Choosing the biaxial strain in the (100) plane that gives B3PN2 (Imm2) a wanted band gap

We look for the biaxial strain in the (100) plane at which B3PN2 (Imm2) has a band gap of 0.713 eV. A deviation of up to 0.020 eV is accepted. The calculations use r2SCAN in VASP 6.6.1. The only settings that can be computed are 0, +1.2, +2.4 and +3.6 %.

The first run is at +1.2 %. It gives 0.943 eV. The value so far is too high. The direction of change is not yet known. A run at 0 % is made to find it. It gives 1.033 eV. A linear estimate from the last two runs puts the target near +4.3 %. The closest setting that can be used is +3.6 %. The run there gives 0.723 eV. That meets the target of 0.713 eV. No further runs are needed.

The table below lists all runs described above, in the order in which they were made.

```
strain (%)	band gap (eV)
1.2	0.943
0	1.033
3.6	0.723
```